A crystal with a chosen elastic constant C13, picked from crystals of space group P3m1

Question: which of 11 crystals of space group P3m1 has an elastic constant C13 of 73 GPa, within 5 GPa? The elastic constant C13 is calculated with r2SCAN in the unnamed plane-wave code, one candidate at a time. The mean nearest-neighbour distance of each candidate is known from earlier calculations. The table lists them.

```
candidate   mean nearest-neighbour distance (Å)
Hf2NbC2N                                   2.25
MgCd5Se3S3                                 2.56
Hf2WCN2                                    2.23
Zn3Te2Se                                   2.55
Al3CuPt                                    2.48
Hg3TeS2                                    2.60
Cu2AgRh                                    2.58
ZrCuN2                                     2.02
In3AsP2                                    2.57
Zr2NbCN2                                   2.25
GaIn2P3                                    2.46
```

For crystals of space group P3m1, earlier results indicate that the elastic constant C13 is mostly lower where the mean nearest-neighbour distance is larger. The search uses this to decide which candidate to try.

Zr2NbCN2 is calculated first. It gives 175 GPa. The result is above the target. Hg3TeS2 has a larger mean nearest-neighbour distance (2.60 Å) and is tried next. It gives 36 GPa. By a straight line through the two latest results, the target lies near a mean nearest-neighbour distance of 2.51 Å. Al3CuPt is closest among the rest, at 2.48 Å, and gives 72 GPa. This is the one that was looked for, with the target of 73 GPa met.